Finding the strain along [001] under uniaxial stress at which SiGeO4 (Cmmm) attains a target maximum zone-centre phonon frequency without LO shift

To find the strain along [001] under uniaxial stress that gives SiGeO4 (Cmmm) a maximum zone-centre phonon frequency without LO shift of 1007.2 cm⁻¹ within 0.7 cm⁻¹, I ran a series of rigid-ion Morse calculations with LAMMPS. I could run the calculations only at the following settings: -1.2, 0, +1.2 and +2.4 %.

At 0 %, the first calculation yielded 1002.9 cm⁻¹.

As the result was below the target and its direction of change was not yet known, I tried -1.2 % next and obtained 1007.6 cm⁻¹. Since this value lies within the tolerance, no further runs were needed, and the search took two runs in total.